Which of 14 crystals of space group P4/mmm that contain fluorine has a density of 3.787 g/cm³, within 0.100 g/cm³, is settled here by calculating the candidates one after another with SevenNet-0 in SevenNet 0.13.0. For all candidates, the known mean atomic mass is given in the following table.

| candidate | mean atomic mass (u) |
|---|---|
| K2ZnCdF6 | 37.0 |
| AlTlF4 | 51.2 |
| Li2ClF | 17.1 |
| Tl2BrF | 126.9 |
| SrCaF4 | 33.9 |
| CaZnF4 | 30.2 |
| SrMgF4 | 31.3 |
| K2SnPbF6 | 51.8 |
| RbNaMg2F6 | 27.1 |
| TlH2F | 56.3 |
| RbNaMgF4 | 29.8 |
| Rb2SnPbF6 | 61.1 |
| KLiF2 | 21.0 |
| GaHF2 | 27.2 |

As earlier results for crystals of space group P4/mmm that contain fluorine show, those with a higher mean atomic mass tend to have a higher density, which serves as a guide in choosing candidates.

With RbNaMgF4 as the first candidate, the result is 2.814 g/cm³. With the value too low, AlTlF4 follows, having a higher mean atomic mass of 51.2 u. It gives 5.750 g/cm³. A straight line through the last two results puts the target at a mean atomic mass of about 36.9 u. Of the candidates left, K2ZnCdF6 comes nearest at 37.0 u, and it gives 3.812 g/cm³. This crystal is therefore the one that was sought.